At which biaxial strain in the (100) plane does the volume per atom of NaCa2LaTi4O12 (P-42m) come to 11.88 Å³, within 0.02 Å³? Calculations with MACE-MPA-0 in MACE 0.3.16 answer this. Runs can only be set up at the following settings: -0.8, 0, +0.8 and +1.6 %.

Starting at 0 %, the result is 11.66 Å³. So far the result is too low, and it is known that stretching a crystal usually gives it more volume. The search therefore continues with +1.6 % and obtains 11.89 Å³. The target of 11.88 Å³ is now met within the tolerance, and the search is complete. If one interpolates between the runs, 11.88 Å³ itself falls at about +1.530 %.